We look for the strain along [001] under uniaxial stress that brings the mean nearest-neighbour distance of ZrTi3O8 (C222) to 1.9735 Å, within 0.0007 Å, using MACE-MPA-0 calculations in MACE. Only the settings -1, 0, +1 and +2 % are available for calculation.

Starting at -1 %, we get 1.9585 Å. The current value is too low. It is known that stretching a crystal usually moves its atoms apart, so the search shifts to +1 % and finds 1.9680 Å. Drawing a straight line through the two latest points puts the target near +2.2 %. At +2 %, the nearest setting we can use, the value is 1.9731 Å. This one is within the tolerance, and the search finishes.